The maximum zone-centre phonon frequency without LO shift of AlAs (zinc blende) as a function of the strain along [111] under uniaxial stress

This search aims to find the strain along [111] under uniaxial stress at which AlAs (zinc blende) attains a maximum zone-centre phonon frequency without LO shift of 356.4 cm⁻¹, to within 0.4 cm⁻¹, using PBEsol calculations in VASP 6.6.1. Runs were possible at -1.5, -0.75, 0, +0.75 and +1.5 % and at no other settings, which limits the question to these points.

The first run, at 0 %, gives 353.4 cm⁻¹. That value falls short of the target, but one run alone does not tell which way to move, so we add a run at -1.5 %, which gives 359.2 cm⁻¹. A straight line through the last two runs reaches the target at about -0.78 %. The nearest available setting is -0.75 %, which gives 356.5 cm⁻¹. This meets the target of 356.4 cm⁻¹ within the tolerance, and the search stops.